At what share of Si replaced by Sn does the volume per atom of La2AuPt3Si4 (Amm2) reach 22.915 Å³, within 0.200 Å³? Calculations with PET-OMat-S in UPET were used to find out. Calculations are available only at the following settings: 0, 25, 50, 75 and 100 %.

Starting from 100 %, the first result is 23.819 Å³.

The first run sat at one end of the available settings and its value came out too high. That leaves only the settings on one side, so the next run uses 75 %, which gives 22.812 Å³. That is close enough to the target of 22.915 Å³, and the search ends.